The task was to find the pressure that brought the mean nearest-neighbour distance of Si6GeSn (P-42m) to 2.3910 Å, within 0.0030 Å. Each run was a PBEsol calculation done in GPAW. We restricted ourselves to 0, 1.5, 3 and 6 GPa, because no calculations could be carried out at any other setting.

The first run, at 0 GPa, gave 2.4041 Å. We were too high at this stage. Since pressure usually brings the atoms closer together, we moved to 1.5 GPa, on the side that should correct this. That run gave 2.3895 Å. That result fell within the tolerance of the target, and we ended the search after two runs. Interpolating between the runs, we estimated that exactly 2.3910 Å would be reached at about 1.35 GPa.